### Which of the crystals of space group Cmmm that contain sulfur has the wanted maximum zone-centre phonon frequency without LO shift

The aim is to find, among 13 crystals of space group Cmmm that contain sulfur, one with a maximum zone-centre phonon frequency without LO shift of 207 cm⁻¹, within 20 cm⁻¹. Candidates are calculated one by one with MACE-MPA-0 in MACE 0.3.16.

Known values of the volume per atom, from earlier calculations:

| candidate | volume per atom (Å³) |
|---|---|
| IrSO | 14.3 |
| TiPbS4 | 23.3 |
| GeSnS4 | 22.2 |
| NbSnS4 | 22.5 |
| TaCrS2O2 | 15.4 |
| Re2SO9 | 13.4 |
| CdSn2Pb3S6 | 25.5 |
| LiTa2AgS6 | 20.7 |
| TaSnS4 | 22.8 |
| VSnS4 | 20.7 |
| BiSbS2O2 | 19.7 |
| GaIn3S4 | 22.4 |
| HfNb3S8 | 21.0 |

Earlier results for crystals of space group Cmmm that contain sulfur show that those with a larger volume per atom mostly have a lower maximum zone-centre phonon frequency without LO shift. This guides the choice of candidate. First: IrSO. Result: 556 cm⁻¹. That is too high, so the next candidate has a larger volume per atom: GaIn3S4, at 22.4 Å³. It gives 208 cm⁻¹. A match. Search finished after two runs.